# Which of the crystals that contain oxygen meets a set Young's modulus

The target was a Young's modulus of 133.62 GPa, within 5.00 GPa, among 12 crystals that contain oxygen. Calculations used MACE-MPA-0+D3(BJ) in MACE, one candidate at a time.

Each candidate's formation energy, as obtained in earlier calculations, is given in the following table.

| candidate | structure | formation energy (eV/atom) |
|---|---|---|
| Mg3ZnSiGeO8 | P3m1 | -2.52 |
| LaNbSi2O8 | I-4m2 | -2.97 |
| Y2AsPO8 | I-4m2 | -2.93 |
| Ba3Lu2O6 | I4/mmm | -3.26 |
| CsAgO | Cmcm | -0.82 |
| Ce2SnO6 | P-3m1 | -2.99 |
| Zn2Al2GaInO8 | Cm | -2.25 |
| Sc2AlGaO6 | R-3 | -3.13 |
| MgIn4CdO8 | F-43m | -1.87 |
| In2SiGeO7 | Cm | -2.16 |
| ScAl3O6 | R3 | -3.34 |
| ZrHfGe2O8 | I-4m2 | -2.78 |

Earlier data on crystals that contain oxygen linked a higher formation energy with a lower Young's modulus in most cases. This relation, limited to crystals that contain oxygen, directed the search.

The search began with ScAl3O6, which gave 295.94 GPa.

The result lay above the target. The next candidate, MgIn4CdO8, had a higher formation energy (-1.87 eV/atom) and gave 132.26 GPa.

This crystal met the target, so the search stopped here.